Our aim is a volume per atom of 17.397 Å³ for SnSiO4 (P2_1), within 0.009 Å³. The setting to vary is the strain along [100] under uniaxial stress, and each run is a PBEsol calculation in VASP 6.6.1. Runs can be done at -2.25, -1.5, -0.75 and 0 %, but not at any setting in between or beyond.

The first run, at −1.5 %, gives 17.466 Å³. Physics helps here: stretching a crystal usually gives it more volume. As the current value is too high, we move to −2.25 %. The result is 17.399 Å³. The run at −2.25 % gives 17.399 Å³, which meets the target, so we stop after two runs.